## Choosing the biaxial strain in the (0001) plane to tune the volume per atom of CoAg (P3m1)

Question: which biaxial strain in the (0001) plane gives CoAg (P3m1) a volume per atom of 14.10 Å³, to within 0.01 Å³? Runs with LAMMPS at the EAM level settle it. We can run at -1.5, -1, -0.5 and 0 % and at no other setting.

A first calculation at 0 % yields 14.27 Å³. Because stretching a crystal usually gives it more volume, a result that is too high points to −0.5 %. That run gives 14.18 Å³. A linear estimate from the last two runs puts the target at about −0.94 %, so we run the closest setting, −1 %, and get 14.10 Å³. This lies close enough to the target of 14.10 Å³, and the search is complete after three runs.